Screening crystals of space group Pmmm for a given density of states near the Fermi level

Which of 13 crystals of space group Pmmm has a density of states near the Fermi level of 0.590 states/eV per atom, within 0.020 states/eV per atom? The density of states near the Fermi level is calculated with LDA (VWN) in FLEUR, one candidate at a time. The crystal structures were relaxed beforehand with r2SCAN.

The known mean atomic masses of the candidates are listed below.

\begin{tabular}{lr}
\hline
candidate & mean atomic mass (u) \\
\hline
AlNiAgPt & 97 \\
Nb2AlCu & 69 \\
HfTi3N4 & 47 \\
Ti3TaSi2Ge2 & 66 \\
ZrNb3C4 & 52 \\
Nb3AgPtW3 & 142 \\
HfTi3Si2Ge2 & 65 \\
HfTi3Si4 & 54 \\
AlAgPtRh & 108 \\
Ti3NbSi2Ge2 & 55 \\
TaNbW2 & 160 \\
Ta3AgPtW3 & 175 \\
ZrTi3N4 & 36 \\
\hline
\end{tabular}

The choice rests on earlier results for crystals of space group Pmmm, in which a higher mean atomic mass mostly comes with a higher density of states near the Fermi level.

The first calculation, for Ti3TaSi2Ge2, gives 0.625 states/eV per atom. Too high, so the search moves to a lower mean atomic mass. Ti3NbSi2Ge2, at 55 u, gives 0.628 states/eV per atom. Against expectation, the value for Ti3NbSi2Ge2 moves off target. Other factors besides mean atomic mass play a part, and the search goes on. Since the value is too high, HfTi3N4 follows, with its lower mean atomic mass of 47 u. The result is 0.391 states/eV per atom. Too low, so the search moves to a higher mean atomic mass. HfTi3Si4, at 54 u, gives 0.579 states/eV per atom. Its result matches the target of 0.590 states/eV per atom within the tolerance, and the search stops after four runs.